Using r2SCAN+rVV10 as run in the unnamed plane-wave code, calculations are performed for K2BrCl (P4/mmm) at several values of the biaxial strain in the (001) plane until its minimum direct gap lies within 0.008 eV of 5.345 eV. For this question, the available settings are -1, 0, +1 and +2 %. Runs at any setting in between cannot be made.

As a starting point, a run at +1 % yields 5.298 eV. The result so far is too low, but with only one point the direction of change is not yet known. A second run at +2 % gives 5.247 eV. A straight line through the last two results reaches the target at about +0.1 %. The nearest available setting is 0 %, which gives 5.349 eV. With this result the target of 5.345 eV is met within the tolerance, and the search ends.